## Reaching a target band gap in Mo2SeS3 (Pmm2) by varying the biaxial strain in the (010) plane

We want the biaxial strain in the (010) plane at which Mo2SeS3 (Pmm2) has a band gap of 0.64 eV. A deviation of up to 0.03 eV is acceptable. The calculations use PBE+D3(BJ) in VASP. Runs are available only at 0, +1.2, +2.4 and +3.6 %.

The first run, at 0 %, gives 0.75 eV. The search starts at the edge of the range of settings. That first value is already too high. So every remaining candidate lies on one side. Next comes +1.2 %. The result is 0.62 eV. This falls within the tolerance. No further runs are needed.